### Selection of a crystal with a prescribed band gap from crystals of space group Cm

This record addresses the following question: which of 11 crystals of space group Cm has a band gap of 2.911 eV, within 0.200 eV? The band gap is calculated for one candidate at a time with PBE0@PBE in GPAW. Prior to these calculations, all structures had been relaxed using PBEsol. Listed below is the mean atomic mass of each candidate, which is known beforehand.

```json
[
  {"candidate": "Zn2Cd2Te3S", "mean atomic mass (u)": 96.30},
  {"candidate": "Al2InAs2P", "mean atomic mass (u)": 58.27},
  {"candidate": "Ga2AsP", "mean atomic mass (u)": 61.34},
  {"candidate": "In7As3P4", "mean atomic mass (u)": 82.31},
  {"candidate": "Mg2Al3GaO8", "mean atomic mass (u)": 23.38},
  {"candidate": "Si4Ge5Sn", "mean atomic mass (u)": 59.42},
  {"candidate": "La3YO6", "mean atomic mass (u)": 60.16},
  {"candidate": "AlGa2P3", "mean atomic mass (u)": 43.23},
  {"candidate": "Al2Ga4As5P", "mean atomic mass (u)": 61.54},
  {"candidate": "Ga4SbAs2P3", "mean atomic mass (u)": 64.34},
  {"candidate": "Cd2SeS", "mean atomic mass (u)": 83.96}
]
```

For crystals of space group Cm, earlier results indicate that mean atomic mass and band gap mostly move in opposite directions. Candidates with a higher mean atomic mass are therefore expected to have a smaller band gap.

1. For Ga4SbAs2P3, the first crystal calculated, the band gap is 1.119 eV.
2. This result is too low. A crystal with a lower mean atomic mass is therefore next. This is AlGa2P3, with a mean atomic mass of 43.23 u. It gives 2.841 eV.

This value lies within the tolerance, which identifies the crystal sought. The search stops after two runs.